Tuning the density of GaSe (P-6m2) through the strain along [1-100] under uniaxial stress

This page records a search for the strain along [1-100] under uniaxial stress that gives GaSe (P-6m2) a density of 5.06 g/cm³, within 0.01 g/cm³. All runs were made with r2SCAN+D3(BJ) in VASP 6.6.1. The runs are restricted to -3.6, -2.4, -1.2 and 0 %.

At -3.6 %, a value of 5.14 g/cm³ is found in the first run.

Because stretching a crystal usually lowers its density, a value that is too high indicates on which side the next setting should lie. The setting -1.2 % was taken and yielded 5.07 g/cm³.

Since the tolerance is satisfied, the search stops at this point, after two runs.